The aim was to find the share of P replaced by As for which the Debye temperature of LiZnP (half-Heusler) equals 463.1 K to within 6.0 K. To this end, PET-OMAD-S calculations were run with UPET. Calculations can be performed only at the following settings: 0, 25, 50, 75 and 100 %.

The search was started at 0 %. The result was 502.3 K.

A value above the target was obtained in the first run, which used a setting at one end of the range. The search is therefore continued on the one remaining side, with 25 %. The result is 461.1 K.

The target of 463.1 K is thus met within the tolerance, and the search is ended after two runs.

An exact value of 463.1 K would, by interpolation between the runs, correspond to about 23.8 %.